**Searching crystals that contain tin for a target mean nearest-neighbour distance**

Goal of this workflow: among 13 crystals that contain tin, find one whose mean nearest-neighbour distance is within 0.0500 Å of 1.9852 Å. The candidates are calculated one at a time in VASP 6.6.1 at the r2SCAN level. Each candidate's mean atomic mass is available from the outset and is listed below.

| candidate | mean atomic mass (u) |
|---|---|
| MgCo6Sn6 (P6/mmm) | 83.9 |
| GeSn4PbTe6 (C2/m) | 126.7 |
| CaSn2PbO6 (Fm-3m) | 58.1 |
| SnBiPS6 (R3) | 61.2 |
| BaSnSO6 (F-43m) | 42.7 |
| BaSnO3 (R-3) | 60.8 |
| Ge3Sn (P-4m2) | 84.1 |
| Si3Ge4Sn3 (R3m) | 73.1 |
| Tl2SnCl6 (Fm-3m) | 82.2 |
| MgSn2PbTe4 (P2/m) | 122.4 |
| Zn2SnO4 (Cmmm) | 44.8 |
| MgSnS3 (Cm) | 47.8 |
| SiSn3O8 (P3m1) | 42.7 |

Previous results for crystals that contain tin show mean nearest-neighbour distance mostly increasing with mean atomic mass, so the candidates are chosen with that in mind. First up is SnBiPS6. The calculation gives a mean nearest-neighbour distance of 2.3575 Å. Above target. Going to a lower mean atomic mass, we calculate BaSnSO6 (42.7 u) and get 1.8560 Å. From the last two results, a linear estimate gives a mean atomic mass of about 47.5 u. MgSnS3, at 47.8 u, is the closest remaining candidate, and the calculation gives 2.4962 Å. That is too high, so we move to a crystal with a lower mean atomic mass: Zn2SnO4, at 44.8 u. It gives 1.9605 Å. Since the value is within the tolerance, this is the crystal the search was meant to find.